Among 15 crystals that contain gallium, one with a formation energy of −0.69 eV/atom, within 0.06 eV/atom, is to be found. Candidates are calculated one at a time with TPSS in VASP. Listed below is the mean atomic mass of each candidate, known beforehand.

```
candidate,structure,mean atomic mass (u)
KGaIn2,F-43m,84.62
Ga2S3,Cc,47.13
AlGaO3,R3m,28.94
LiGaCdPt,F-43m,96.04
YSc2GaN4,R-3m,38.07
GaIn5Sb3As3,Cm,102.82
Al2Ga3InSb6,P3m1,92.38
GaInO3,C2/m,46.51
AlGaSbP,Pmm2,62.36
GaAlN2,P-4m2,31.18
Al3GaOs2,C2,88.52
AlGaIn2N4,Pm,47.80
CaGa2,P6/mmm,59.84
LiGaInPt,F-43m,96.64
AlGa2SbAs2,P3m1,73.01
```

Earlier results for crystals that contain gallium show that those with a higher mean atomic mass mostly have a higher formation energy. This was used to guide the choice.

First candidate: AlGaSbP. Result: −0.26 eV/atom. To bring the result down, GaInO3 is calculated next, with a lower mean atomic mass of 46.51 u. It gives −1.69 eV/atom. A straight line through the last two results puts the target at a mean atomic mass of about 57.59 u. Of those left, CaGa2 comes nearest (59.84 u) and gives −0.51 eV/atom. Since the last value exceeds the target, a candidate with a lower mean atomic mass is chosen. AlGaIn2N4 (47.80 u) gives −0.35 eV/atom. The result for AlGaIn2N4 moved away from the target, against the rule of thumb. So the mean atomic mass is not all that counts. The search continues. To bring the result down, Ga2S3 is calculated next, with a lower mean atomic mass of 47.13 u. It gives −0.69 eV/atom. This crystal is the one sought, and the search ends.